### Search among gallium-doped crystals by substitution energy

Using MACE 0.3.16 and MACE-MPA-0, the substitution energy of 12 gallium-doped crystals is calculated one candidate at a time until a value of 0.775 eV within 0.040 eV is found. For each candidate, the change in volume per atom has been obtained in earlier calculations. The values are as follows.

```
candidate    crystal structure                      defect  change in volume (%)
HfPdSi                    Pnma  Ga-doped, cell of 24 atoms                  0.74
In2CdO4                 spinel  Ga-doped, cell of 28 atoms                 -2.18
NbAlCo2                Heusler  Ga-doped, cell of 32 atoms                  0.13
Cu2ZnSnS4               Pmn2_1  Ga-doped, cell of 32 atoms                  0.07
CdSnSb2                    R3m  Ga-doped, cell of 28 atoms                 -1.03
TaNb3Al12                 P2/m  Ga-doped, cell of 32 atoms                 -0.05
Ru4SiGe3                    R3  Ga-doped, cell of 32 atoms                  0.26
Zn3Cd3Se2S4               P3m1  Ga-doped, cell of 36 atoms                 -0.76
Ca2ZnN2                 I4/mmm  Ga-doped, cell of 25 atoms                 -0.12
Al3Ru2                  I4/mmm  Ga-doped, cell of 25 atoms                  0.09
Si3GeO8                     P1  Ga-doped, cell of 24 atoms                  3.55
GeSn3O8                   Immm  Ga-doped, cell of 24 atoms                 -2.52
```

The choice is guided by earlier results for gallium-doped crystals, in which a larger change in volume per atom mostly came with a higher substitution energy.

Calculation of the first candidate, Ga-doped NbAlCo2, yields 0.377 eV. As the last value lies below the target, Ga-doped Ru4SiGe3, with a larger change in volume per atom of 0.26 %, follows. It yields 0.541 eV. With the result too low, Ga-doped HfPdSi is calculated next, as its change in volume per atom of 0.74 % is larger. The value obtained is 0.755 eV. This result is close enough to 0.775 eV, and the crystal is taken as the one sought. In total, three runs were made.